For SrGaGeH (P3m1), the share of Ge replaced by Si is varied until the Debye temperature reaches 387.19 K within 3.00 K. Each run is a PBEsol calculation in VASP. No values are stored for settings other than 0, 33.3, 66.7 and 100 %.

At 0 %, the starting run gives 355.33 K. Starting from an end of the range produced a value that was too low, so all remaining candidates lie on one side. Next in line is 33.3 %, with a result of 370.72 K. Drawing a straight line through the last two results puts the target near 69 %. The closest setting on offer, 66.7 %, gives 387.47 K. With the target of 387.19 K met within the tolerance, the search ends.